## A target Young's modulus among crystals that contain lead

Calculations with PBEsol in VASP 6.6.1 are run on one candidate at a time to find which of 12 crystals that contain lead has a Young's modulus of 105 GPa, within 2 GPa.

For each candidate, the volume per atom from earlier calculations is as follows.

| candidate | volume per atom (Å³) |
|---|---|
| Sn4Pb2Te3Se3 (P2/m) | 29.364 |
| GePbO4 (Cmmm) | 11.725 |
| SrPbSe2 (R-3m) | 29.351 |
| Ca3PbTe4 (Pm-3m) | 32.051 |
| SrPbTe2 (P4/mmm) | 34.956 |
| Mg8Si3Pb (Pm-3m) | 22.330 |
| BaPb3Te4 (Pm-3m) | 35.700 |
| PbO (rock salt) | 17.090 |
| Pb3SeS2 (Immm) | 26.613 |
| SnPb3S4 (Cmmm) | 25.203 |
| SnPb2S3 (P-3m1) | 25.025 |
| NaPbSb (P4/nmm) | 33.029 |

Earlier results for crystals that contain lead show that those with a larger volume per atom mostly have a lower Young's modulus, which guides the choice.

The search starts with Pb3SeS2, which gives 80 GPa. As the value is below the target, Mg8Si3Pb is chosen next for its smaller volume per atom of 22.330 Å³. It yields 91 GPa. Drawing a straight line through the last two points gives a volume per atom of roughly 16.879 Å³. Nearest among the rest is PbO (17.090 Å³), yielding 104 GPa. The result is close enough to the target, and the search among crystals stops here.